## Searching crystals of three elements for a set effective hole mass

We searched 9 crystals of three elements for an effective hole mass of 3.0 mₑ within 0.1 mₑ, running mBJ in VASP 6.6.1 on one candidate at a time. The structures had been relaxed beforehand with PBEsol. From earlier calculations, the candidates had the following values of band gap:

```
candidate	band gap (eV)
Zn4CdS5 (I-4m2)	3.369
InBN2 (P-4m2)	1.656
Na2CdSe2 (Ibam)	2.897
TaSbO5 (Cmcm)	3.504
Ca4Te3Se (Pm-3m)	2.153
Mg8GeSn3 (Pm-3m)	0.318
AlGa2P3 (I-4m2)	2.422
ZnHgSe2 (P3m1)	1.016
YAlN2 (Pmmn)	1.886
```

Earlier results for crystals of three elements showed that those with a larger band gap mostly had a larger effective hole mass, and this guided the choice. The search began with Na2CdSe2, at 0.8 mₑ. To bring the value up, we picked TaSbO5, with a larger band gap of 3.504 eV, and obtained 3.0 mₑ. This crystal was the one sought, which ended the search.